## On the choice of biaxial strain in the (0001) plane that gives SiGe (R3m) a desired maximum zone-centre phonon frequency without LO shift

For SiGe (R3m), the aim is to find the biaxial strain in the (0001) plane at which the maximum zone-centre phonon frequency without LO shift comes to 471.02 cm⁻¹ within 2.00 cm⁻¹. Calculations with Tersoff, carried out in LAMMPS, settle the matter. Runs are possible at no settings other than 0, +0.8, +1.6 and +2.4 %, so the question can be answered only to within the spacing of this set.

The search opens with a run at +0.8 %, which gives 482.83 cm⁻¹. As the result is too high and one run is not enough to tell the direction, we try +2.4 % next, which gives 460.54 cm⁻¹. On a linear estimate based on the last two runs the target lies at roughly +1.65 %. Of the settings available, +1.6 % comes closest, and there the result is 471.72 cm⁻¹. The value is within the tolerance, so the search stops at this point.